The question here is at which pressure the volume per atom of BN (wurtzite) reaches 5.82 Å³, within 0.01 Å³. Calculations with PET-MAD-S 1.6 in UPET 0.3.1 are used to answer it. Only the settings 0, 2, 4 and 8 GPa were available for the runs.

The first run, at 0 GPa, gives 5.89 Å³.

It is known that pressure lowers the volume per atom. With the present value too high, the next run therefore uses 4 GPa, which yields 5.83 Å³. Here the tolerance is met, and the search stops after two runs in total.